One at a time, 11 crystals of space group Cm are calculated with HSE06@PBE in GPAW until one has a band gap of 1.51 eV, within 0.10 eV. Relaxation of the structures was done first, with PBE. Below are the candidates and their already known mean atomic mass.

```
candidate      mean atomic mass (u)
HfGePb2N4                        90
ZnBe2Cd4HgSe8                    85
AlGa4Sb2P3                       64
Mg2Zn2CdO5                       37
K8Ag2Au2BiSb3                    94
In2TeS                           97
LuAlGaInO6                       48
Al4In3As2P5                      54
AlGa3O6                          33
Cs4Sb3As2P                      108
Mg2Zn2Cd2SO5                     43
```

Earlier results suggest a rule for crystals of space group Cm. Those with a higher mean atomic mass mostly show a smaller band gap, and the next candidate is picked accordingly. Starting with Al4In3As2P5, the result is 1.85 eV. Above the target, so the search moves to a higher mean atomic mass. ZnBe2Cd4HgSe8, with 85 u, gives 1.47 eV. That result meets the target of 1.51 eV, and the search stops after two runs.